Screening crystals that contain sulfur by band gap

Among 15 crystals that contain sulfur, which one has a band gap of 2.4 eV, to within 0.1 eV? Each candidate is calculated in turn with HSE06@PBE, using GPAW. The geometries come from an earlier relaxation with PBEsol.

For every candidate, the mean atomic mass is already known and is given in the following table.

| candidate | mean atomic mass (u) |
|---|---|
| CdPb4SeS4 (Cm) | 114.8 |
| LiLaW2S8 (I-4) | 64.2 |
| Na5InSe2S2 (P2_1) | 45.2 |
| Al2PbS4 (Cccm) | 55.6 |
| MgZn3Hg2S6 (Cm) | 67.8 |
| La4SeS3O4 (Cm) | 66.2 |
| ZnSO4 (Pnma) | 26.9 |
| Zn8SeS7 (P3m1) | 51.7 |
| GaInBi2S6 (P-6m2) | 79.5 |
| MgZnHg2S4 (Pmm2) | 77.4 |
| Al2CdS4 (I-4) | 42.1 |
| In3SbS3 (R3c) | 80.3 |
| Zn2BeCd3S6 (P3m1) | 55.8 |
| Te8S (C2) | 117.0 |
| Cd3HgS4 (P-43m) | 83.3 |

Previous work on crystals that contain sulfur shows that a higher mean atomic mass mostly comes with a smaller band gap, which gives us a sensible order in which to try the candidates.

We start with MgZn3Hg2S6. Its band gap is calculated to be 2.0 eV. The value lies below the target, and the next choice is therefore LiLaW2S8, with a lower mean atomic mass of 64.2 u. Its result is 1.8 eV. Against expectation, the result for LiLaW2S8 is further from the target. This shows that the mean atomic mass alone does not determine the outcome. We continue the search. To bring the value up, we pick a crystal with a lower mean atomic mass: Al2PbS4, at 55.6 u. This gives 3.5 eV. This is too high, so the next candidate should have a higher mean atomic mass: Zn2BeCd3S6, with 55.8 u. It gives 2.5 eV. As this falls within the tolerance, the search ends with this crystal, after four runs in total.